The question here is at which share of Al replaced by Cu the bulk modulus of Al (fcc) comes within 4.00 GPa of 79.45 GPa. I answered it with PBEsol calculations in VASP. Calculations are possible at 0, 25, 75 and 100 % only, and at no other setting.

The first run, at 25 %, gives 100.74 GPa.
That is too high, and one run does not show which way to go, so I made a second run at 0 %. It gives 81.56 GPa.
The result meets the target of 79.45 GPa within the tolerance, so the search ends after two runs.